The question here is which share of Pt replaced by Au gives TiPt8 (I4/mmm) a lattice parameter c of 3.955 Å, within 0.004 Å. We calculate the lattice parameter c with SevenNet-0, using SevenNet. Our runs are limited to the settings 0, 37.5, 50 and 100 %.

The first run, at 37.5 %, gives 3.946 Å. This is too low, and one run does not show which way to move, so we make a second run at 50 %. It gives 3.956 Å. This lies within the tolerance of the target, so the search ends after two runs. Interpolation between the runs places the exact value of 3.955 Å at about 48.8 %.